Target: an ionisation energy of 6.297 eV, within 0.080 eV. Candidates: 15 films that contain aluminium. Each is calculated in turn with SCAN in VASP. The calculations use structures relaxed beforehand with r2SCAN. The band gap of each candidate is known from earlier calculations. The table lists them.

```
candidate	crystal structure	film	band gap (eV)
InAlN2(010)	Cm	8.3 Å	1.339
Al3Ga2Sb5(100)	Imm2	6.5 Å	0.181
Al2BAsP2(100)	Imm2	9.2 Å	1.141
Al2O3(11-20)	R3m	9.0 Å	4.041
AlIn2As2P(010)	Imm2	18.7 Å	1.192
Al3Ga2As5(11-20)	R3m	8.0 Å	1.358
AlSb(110)	zinc blende	13.2 Å	0.891
Al2SiGeO7(010)	Cm	3.9 Å	1.736
Al2Se3(010)	Cc	13.4 Å	2.383
ScAlO3(11-20)	R3c	10.1 Å	4.388
Al4GaAsP4(11-20)	R3m	7.8 Å	1.635
InAlSb2(11-20)	P3m1	6.7 Å	0.653
Al6SbAs3P2(010)	Cm	6.1 Å	1.129
AlIn2SbAs2(100)	Imm2	6.5 Å	0.468
Al2InSb3(11-20)	P3m1	8.9 Å	0.966
```

Earlier results for films that contain aluminium show that a larger band gap mostly goes with a higher ionisation energy. This guides the choice.

Starting with Al4GaAsP4(11-20) gives an ionisation energy of 5.861 eV. Too low, so the search moves to a larger band gap. Al2Se3(010) has 2.383 eV and gives 6.312 eV. This crystal meets the target. Done.